Among crystals that contain silicon, a crystal with the wanted bulk modulus

The task is to find, among 9 crystals that contain silicon, a crystal whose bulk modulus lies within 7.00 GPa of 155.25 GPa. Candidates are calculated one after the other with MACE-MPA-0+D3(BJ) in MACE 0.3.16. The table below collects the volume per atom of the candidates, as found in earlier calculations.

```
candidate	structure	volume per atom (Å³)
SiGe2PbN4O2	P1	14.49
ZrHfSiGeO8	I-4m2	11.45
SiS2	P4_2/nmc	20.35
TiNiSi	half-Heusler	13.90
Si3CO8	C2	11.64
TiSi3O8	P2/m	8.51
ZrSiO4	F-43m	23.98
SiSn3O8	Immm	11.19
CuSiAsS	R3m	18.60
```

Since earlier results for crystals that contain silicon show that those with a larger volume per atom mostly have a lower bulk modulus, the volume per atom of each candidate offered a guide to where its bulk modulus would lie. ZrSiO4 is calculated first. Its bulk modulus is 99.83 GPa. The result lies below the target. The next candidate therefore has a smaller volume per atom: SiS2, at 20.35 Å³, which gives 33.17 GPa. The result for SiS2 moved away from the target, against the rule of thumb, so the volume per atom is not all that counts. The search continues. With the value too low, a candidate with a smaller volume per atom follows. TiNiSi, whose volume per atom is 13.90 Å³, gives 159.90 GPa. This result, 159.90 GPa for TiNiSi, lies within the tolerance, and the search ends after three runs.